Finding the pressure at which HfTi2NbN4 (Pmm2) reaches a target volume per atom

The pressure is sought at which the volume per atom of HfTi2NbN4 (Pmm2) reaches 10.361 Å³, within 0.010 Å³. This is answered by calculations with PBE in VASP. Available settings: 0, 1.5, 3, 4.5 and 6 GPa. No other settings can be run.

At 6 GPa, a first value of 10.257 Å³ is obtained. 3 GPa is chosen next. The reason is that the current value is too low and pressure lowers the volume per atom. The run at 3 GPa gives 10.363 Å³. This lies within the tolerance of the target. The search is finished after two runs.